The question here is at which strain along [111] under uniaxial stress the volume per atom of Mg2CdAg (Heusler) reaches 19.15 Å³, within 0.02 Å³. We answer it with PBEsol calculations in VASP 6.6.1. Runs can be done at -2, -1, 0, +1 and +2 %, but not at any setting in between or beyond.

The first run, at 0 %, gives 18.90 Å³.

Physics helps here: stretching a crystal usually gives it more volume. As the current value is too low, we move to +2 %. The result is 19.15 Å³.

That meets the target of 19.15 Å³. The search is complete after two runs.